The question addressed by these PBE calculations in GPAW is at which biaxial strain in the (001) plane the maximum atomic spin moment of Co3SnC (Pm-3m) equals 0.641 μB, within a tolerance of 0.004 μB. Only the settings -2.4, -1.2, 0, +1.2 and +2.4 % were available for the runs.

The first run, at 0 %, gives 0.659 μB. This is too high, and a single run does not show which direction to go, so a second run is made at -1.2 %. It gives 0.650 μB.

A straight line through the last two runs reaches the target at about -2.4 %. The nearest available setting is -2.4 %, which gives 0.640 μB. This meets the target of 0.641 μB within the tolerance, so the search stops after three runs.

The following table gathers every run from the preceding description, in chronological order.

| strain (%) | max. spin moment of an atom (μB) |
|---|---|
| 0 | 0.659 |
| -1.2 | 0.650 |
| -2.4 | 0.640 |